The task is to pick out, from 11 crystals of four elements, one with a minimum direct gap of 0.74 eV within 0.03 eV. The candidates are calculated singly with r2SCAN+D3(BJ) in VASP. We already have the formation energy for all candidates from earlier work, as follows.

```
candidate    structure  formation energy (eV/atom)
ZrPtSe2S2           Pm                      -1.030
GeSn3Se4S4       P-3m1                      -0.400
Rb2CdCl2F2      P4/mmm                      -2.364
Cd5PbSe3S3        P3m1                      -0.701
WMo3Se2S6         Pmm2                      -0.958
NaGaSeS            R3m                      -0.966
BiSbTeSe2         P2/m                      -0.276
ZrHf2Se5S           Cm                      -1.619
In8Te2Se3S3         Cm                      -0.618
NbSeSBr2          C2/m                      -1.072
KSrIn3P4         P-43m                      -0.196
```

Previous calculations on crystals of four elements show a pattern: where the formation energy is higher, the minimum direct gap is mostly smaller. This steers our choice. The first candidate is ZrPtSe2S2, and it gives 0.91 eV. To bring the value down to the target, we chose a crystal with a higher formation energy, namely WMo3Se2S6 at -0.958 eV/atom. The result is 1.41 eV. With WMo3Se2S6, the value went the wrong way. So the formation energy is only part of the picture, and we continue. To bring the value down to the target, we chose a crystal with a higher formation energy, namely In8Te2Se3S3 at -0.618 eV/atom. The result is 0.83 eV. Too high. Going to a higher formation energy, we tried GeSn3Se4S4 (-0.400 eV/atom) and got 0.80 eV. The value is too high, so we went for BiSbTeSe2, which has a higher formation energy of -0.276 eV/atom. It gives 0.74 eV. This crystal meets the target of 0.74 eV, which completes the search.